### Screening crystals that contain arsenic for a target minimum direct gap

The search is for a crystal among 12 crystals that contain arsenic whose minimum direct gap is 0.865 eV within 0.040 eV. Calculations with PBE+D3 in VASP 6.6.1 are done for one candidate at a time.

Values of formation energy known from earlier calculations are listed below for each candidate:

| candidate | structure | formation energy (eV/atom) |
|---|---|---|
| Al3Ga2InAs6 | P31m | -0.388 |
| Al3SbAs2 | I-4m2 | -0.343 |
| Mg3As2 | Pn-3m | -0.477 |
| AlInAs2 | P-4m2 | -0.350 |
| CaMgAsI | Pmm2 | -0.953 |
| LiAsSe2 | Cc | -0.599 |
| Mg3As2 | P-3m1 | -0.653 |
| Ga2AsP | R3m | -0.390 |
| SrPbAsBr | Pmm2 | -0.881 |
| As2Se3 | R-3m | -0.126 |
| Al2AsP | R3m | -0.551 |
| In5AsP4 | I-4 | -0.244 |

Since earlier results for crystals that contain arsenic show that a smaller minimum direct gap is mostly found together with a higher formation energy, the candidates were chosen accordingly.

The search begins with AlInAs2. Its minimum direct gap comes out as 0.611 eV. Too low a value is obtained, so the search moves to a lower formation energy. Mg3As2 (Pn-3m), at -0.477 eV/atom, gives 0.849 eV. The result lies within tolerance, so this is the crystal being searched for.